# Matching a target effective hole mass within a set of crystals that contain magnesium

The task is to find, among 8 crystals that contain magnesium, a crystal with an effective hole mass of 2.101 mₑ, within 0.080 mₑ. Each candidate is calculated in turn with rSCAN in VASP 6.6.1. Structural relaxation was done in a separate step with PBEsol, ahead of these calculations. From earlier calculations we already know the band gap of each candidate:

| candidate | structure | band gap (eV) |
|---|---|---|
| Rb2LuYMg8Sb8 | C2/m | 0.570 |
| CaMgTi2O6 | Imm2 | 2.767 |
| Mg2Cd4Se3S3 | P3m1 | 1.660 |
| MgCdSn2O6 | R3 | 2.342 |
| MgZn2Cd2Te5 | Imm2 | 1.639 |
| Mg3ZnCd2Se3S3 | P31m | 2.179 |
| MgZn4Se2S3 | R3m | 2.285 |
| Mg2SiGeO6 | R3 | 5.428 |

For crystals that contain magnesium, earlier results suggest a simple guide: a larger band gap usually comes with a larger effective hole mass. The first candidate is Rb2LuYMg8Sb8, with an effective hole mass of 0.211 mₑ. Too low. We move to MgCdSn2O6, whose band gap is larger at 2.342 eV, and get 2.156 mₑ. That meets the target of 2.101 mₑ, and this crystal is the one we were after.